The target here is a volume per atom of 16.10 Å³ for PdPt3Ge4 (Pm), accepted within 0.01 Å³. Runs at different values of the strain along [010] under uniaxial stress are calculated with PET-OMAD-S in UPET until one meets it. The set of settings for which runs can be carried out is fixed to -2, -1, 0, +1 and +2 %.

At -1 %, the first calculation gives 16.03 Å³. A result that is too low can be corrected with a known relation, namely that stretching a crystal usually gives it more volume. Following it, the search continues at 0 %, which gives 16.07 Å³.

The last two results define a straight line that reaches the target at about +0.8 %. Since the closest setting available is +1 %, the next run uses it and gives 16.10 Å³. The search is complete after three runs, because this value is within the tolerance.